The aim of this series is to determine at which biaxial strain in the (010) plane the minimum direct gap of Ba2SrTi3O9 (Amm2) reaches 2.059 eV, within 0.020 eV. Calculations with PBEsol in Quantum ESPRESSO are used to answer this. Runs are possible at -4.5, -3, -1.5 and 0 % and at no other settings.

The initial run was made at 0 % and produced 2.396 eV. The first run used the setting at one end of the range, and its value came out too high. That leaves only the settings on one side, so -1.5 % is tried next. It gives 2.317 eV. As the last step did not go far enough, though in the right direction, the next setting was -4.5 %. It produced 2.050 eV. The tolerance is met, and the search is accordingly closed.